To find which of 10 crystals of space group R3m that contain oxygen reaches a band gap of 0.93 eV within 0.10 eV, calculations with LDA in Quantum ESPRESSO 7.5 are made candidate by candidate. Earlier calculations provide the volume per atom for every candidate, as collected in the following table.

```
candidate   volume per atom (Å³)
AlInO3                     10.60
ZnAlInO4                   10.86
BaSrCuBrO2                 22.68
ZnCdO2                     13.33
RuAsO3                     12.45
CaSnO3                     12.89
ScZnGaO4                   10.90
ZnAlGaO4                   10.04
Al2O3                       8.91
WO2                        11.05
```

Since earlier results for crystals of space group R3m that contain oxygen show a larger volume per atom mostly going with a smaller band gap, the candidates are chosen accordingly.

The search starts with ZnAlGaO4, which gives 2.08 eV.

Too high a result calls for a larger volume per atom, and ZnCdO2, with 13.33 Å³, gives 0.00 eV.

By a linear estimate from the last two results, the target corresponds to a volume per atom of about 11.86 Å³. The closest remaining candidate, RuAsO3 at 12.45 Å³, gives 0.00 eV.

Since the result is too low, the next candidate has a smaller volume per atom. This is AlInO3, at 10.60 Å³, and it gives 2.40 eV.

A straight line through the last two results puts the target at a volume per atom of about 11.73 Å³. Of those left, WO2 comes nearest (11.05 Å³), and it gives 0.99 eV.

Since this is within the tolerance of the target value, this crystal is the one that was looked for, found after five runs.